Among 11 crystals of four elements, we looked for a minimum direct gap of 1.0 eV to within 0.1 eV, calculating one candidate at a time with PW91 in GPAW. The crystal structures had been relaxed with PBEsol before these calculations. The candidates and their already known mean atomic masses were as follows.

\begin{tabular}{lrr}
\hline
candidate & structure & mean atomic mass (u) \\
\hline
Ba2SrTi3O9 & Amm2 & 43.32 \\
ScInSi2O7 & C2 & 29.81 \\
MgPbTeSe & R3m & 109.52 \\
Al2CuAgCl8 & P-4 & 42.41 \\
Ba2SrSn3O9 & Cmmm & 57.49 \\
Sc2SiGeO7 & Cm & 27.51 \\
CsRbZrCl6 & F-43m & 58.03 \\
ZrHf2TiO8 & Pmm2 & 52.01 \\
CaHf2PbO6 & P4/mmm & 70.03 \\
AlIn2Sb2P & Cm & 88.52 \\
Li2TaSbO6 & R-3 & 41.26 \\
\hline
\end{tabular}

We used a trend from earlier results for crystals of four elements: those with a higher mean atomic mass mostly have a smaller minimum direct gap.

The search began with Al2CuAgCl8. Its minimum direct gap was 2.4 eV. The value was above the target. We moved to a higher mean atomic mass and took CsRbZrCl6 (58.03 u), which gave 3.6 eV. For CsRbZrCl6, the value moved away from the target, which showed that the mean atomic mass was not the only factor. We carried on with the search. Since the result was too high, we chose MgPbTeSe, with a higher mean atomic mass (109.52 u). Its result was 1.0 eV. It was within the tolerance, so this crystal was the one sought and the search stopped.